# Identifying a crystal with a specified longitudinal speed of sound among crystals that contain aluminium

The question is which of 11 crystals that contain aluminium has a longitudinal speed of sound within 0.200 km/s of 6.523 km/s. PBEsol calculations in the unnamed code are done for one candidate at a time. Values of the volume per atom from earlier calculations are available for the candidates and are summarised below.

| candidate | structure | volume per atom (Å³) |
|---|---|---|
| LiAl2AgSe4 | I-4 | 23.429 |
| Al4Ga2Sb3P3 | Pm | 24.376 |
| Al3SbAsP | P3m1 | 23.972 |
| AlPd8 | I4/mmm | 14.389 |
| AlGa5As3P2N | Pm | 19.693 |
| TiAl2Rh | P4/mmm | 14.552 |
| AlIn4Sb5 | Cm | 33.446 |
| ScAl3O6 | R-3 | 9.819 |
| Al4Ni3Rh | P4/mmm | 12.134 |
| Al3SbAsP | Pmm2 | 23.905 |
| Al3InN4 | P-43m | 11.582 |

The choice was guided by earlier results for crystals that contain aluminium, in which a larger volume per atom mostly comes with a lower longitudinal speed of sound. The first calculation is for ScAl3O6 and gives 9.539 km/s. The value is above the target, and LiAl2AgSe4, with a larger volume per atom of 23.429 Å³, is tried next. It gives 4.112 km/s. From the last two results, a linear estimate gives roughly 17.383 Å³ for the volume per atom. The candidate left that comes nearest is AlGa5As3P2N (19.693 Å³). It gives 5.486 km/s. A straight line through the last two results puts the target at a volume per atom of about 16.873 Å³. Of the candidates left, TiAl2Rh comes nearest, with 14.552 Å³, and it gives 6.524 km/s. This is the crystal being searched for, and the search ends after four runs.